## Searching crystals of space group Imma for a target maximum zone-centre phonon frequency without LO shift

Among 10 crystals of space group Imma, we search for one whose maximum zone-centre phonon frequency without LO shift is 641.5 cm⁻¹ within 50.0 cm⁻¹. The candidates are calculated one by one with PET-OMat-S, using UPET. From earlier calculations, the mean nearest-neighbour distance of each candidate is already known. The values are listed below.

| candidate | mean nearest-neighbour distance (Å) |
|---|---|
| LiCo2O4 | 1.8803 |
| ZnSnH6 | 1.8281 |
| MgGaInO4 | 2.0468 |
| SrTiMnSe4 | 2.6090 |
| ZnSiH6 | 1.6195 |
| LuCoRh | 2.6473 |
| TiCoCu | 2.5118 |
| LaMnCo | 2.7258 |
| ZnGeH6 | 1.6868 |
| CeFeRu | 2.6582 |

In crystals of space group Imma, as earlier results show, the maximum zone-centre phonon frequency without LO shift mostly decreases as the mean nearest-neighbour distance becomes larger. This served as our guide in the search.

First we calculate LaMnCo and obtain 188.0 cm⁻¹. Too low, so we move to a smaller mean nearest-neighbour distance. The candidate TiCoCu has 2.5118 Å and gives 386.4 cm⁻¹. Since the value is too low, the next choice is MgGaInO4, with a smaller mean nearest-neighbour distance of 2.0468 Å. Its result is 609.0 cm⁻¹. That matches the target of 641.5 cm⁻¹, and the search stops after three runs.